Our target is a mean nearest-neighbour distance of 2.56 Å, within 0.02 Å, among 11 crystals that contain silicon. Candidates are calculated one at a time with PBEsol in the unnamed plane-wave code. We start from the mean atomic mass, known in advance for all candidates:

```
candidate           mean atomic mass (u)
SnGeSiC (Cm)                        57.9
Nb2CuAuSi4 (P-4m2)                  69.8
CdCu2SiS4 (Ama2)                    49.5
TiNb2Si2 (P4/mbm)                   58.0
HfSiO4 (P2/c)                       45.1
NbMoSi4 (P4/mmm)                    50.2
Rh2SiGe (P2_1/c)                    76.6
Co3NiRuSi10 (Cm)                    41.2
Co3Ir2Si10 (C2/m)                   56.1
HfIrSi (P-62m)                     132.9
Si4GeSn3 (Pm-3m)                    67.6
```

Earlier results for crystals that contain silicon show that those with a higher mean atomic mass mostly have a larger mean nearest-neighbour distance, and we use this to guide the choice among them.

Calculating Rh2SiGe first, we find a mean nearest-neighbour distance of 2.41 Å. The value lies below the target, so we move to HfIrSi, whose higher mean atomic mass of 132.9 u should help. It gives 2.55 Å. With 2.55 Å, HfIrSi lies close enough to 2.56 Å, and the search ends after two runs.